Search for the biaxial strain in its plane that gives Ge2SeS (single layer) the wanted band gap

The aim is to find the biaxial strain in its plane at which Ge2SeS (single layer) has a band gap of 1.642 eV (within 0.010 eV), using optB88-vdW calculations carried out with SIESTA. Prior to computing the properties, each structure was relaxed with PBE. Runs are restricted to -1, 0, +1 and +2 %.

The search begins at 0 %, where the result is 1.551 eV. One value that is too low does not indicate how the setting should change, so -1 % is tried next and gives 1.409 eV. The linear estimate based on the last two runs is about +0.6 %. Running at the nearest available setting, +1 %, yields 1.595 eV. Still short of the target, the search continues further on at +2 %, where the result is 1.636 eV. The result meets the target of 1.642 eV within the tolerance, which ends the search.